## Search among crystals of three elements for a given density

One candidate at a time, the density of 10 crystals of three elements is calculated with PBE in VASP until one lies within 0.30 g/cm³ of 6.84 g/cm³.

Already known for all candidates, the mean atomic mass is listed below.

| candidate | structure | mean atomic mass (u) |
|---|---|---|
| CaAl4O | F-43m | 27.33 |
| NaBe6C3 | Cmmm | 11.31 |
| ZnB2P | P4/nmm | 29.49 |
| ZrHf2Ge3 | P4mm | 111.02 |
| Hf3AlN4 | Cmmm | 77.31 |
| Al3BAs4 | P3m1 | 48.93 |
| Zn13Au4Sn3 | P1 | 99.70 |
| RbTlS | P-6m2 | 107.30 |
| BeCd2S3 | P-4m2 | 55.00 |
| NaTaO2 | Pmmm | 58.98 |

For crystals of three elements, earlier results point to a link: a higher mean atomic mass usually comes with a higher density. The search uses this as a guide.

1. First in line is NaBe6C3, whose density is 1.18 g/cm³.
2. With the result too low, NaTaO2 is chosen for its higher mean atomic mass of 58.98 u. It yields 6.73 g/cm³.

With 6.73 g/cm³, NaTaO2 meets the target of 6.84 g/cm³, after two runs.